# A wanted minimum direct gap for ZnTe (zinc blende), reached by changing the biaxial strain in the (001) plane

At which biaxial strain in the (001) plane does the minimum direct gap of ZnTe (zinc blende) come to 1.800 eV? The tolerance is 0.005 eV. Runs are done with r2SCAN in VASP 6.6.1. Calculations can be done for -0.8, 0, +0.8 and +1.6 % and for no other settings.

At 0 %, the first calculation gives 1.790 eV.

The value lies below the target. A second run at +1.6 % should show the direction. It gives 1.633 eV.

Wrong direction. Next: -0.8 %, on the opposite side. Result: 1.803 eV.

The value is within the tolerance. The target was 1.800 eV. Runs made: three runs.

Interpolation between the runs puts exactly 1.800 eV at about -0.615 %.

Below is the full list of runs, kept in the order they were made.

\begin{tabular}{lr}
\hline
strain (\%) & minimum direct gap (eV) \\
\hline
0 & 1.790 \\
1.6 & 1.633 \\
-0.8 & 1.803 \\
\hline
\end{tabular}